12 crystals of four elements. Looking for a band gap of 5.51 eV (within 0.20 eV). One calculation per candidate, HSE06 in VASP. Relaxation was done separately, with PBEsol. Candidates and their mean atomic mass, known in advance:

| candidate | mean atomic mass (u) |
|---|---|
| Si6GeSnO16 (C2/m) | 25.7 |
| TaNbIn2O8 (P2) | 52.6 |
| AlRuBi2O6 (C2/m) | 64.2 |
| ZnAg2SnS4 (I-4) | 66.0 |
| SrTaNiAs2 (I-4m2) | 95.4 |
| Hf4Zn3SnO12 (Im-3) | 61.0 |
| GeSnSeS (R3m) | 75.6 |
| BaZr2SnO6 (Amm2) | 53.4 |
| Sr2ScTaO6 (Pmm2) | 49.7 |
| Al3BAs2P2 (P3m1) | 37.9 |
| Mg2Cd2TeS3 (Pm) | 62.2 |
| Al3InSb2As2 (Pmm2) | 73.6 |

For crystals of four elements, a higher mean atomic mass mostly goes with a smaller band gap. That is from earlier results. We use it to pick the next candidate.

First calculation, TaNbIn2O8: 4.96 eV.

Too low a result points to a lower mean atomic mass, and Sr2ScTaO6, at 49.7 u, is calculated next, yielding 2.69 eV.

Result for Sr2ScTaO6 went the wrong way. Mean atomic mass alone does not decide it. Continuing. Under target, so lower mean atomic mass next. Candidate Si6GeSnO16, mean atomic mass 25.7 u. Result: 5.47 eV.

So this crystal meets the target of 5.51 eV. Search finished after three runs.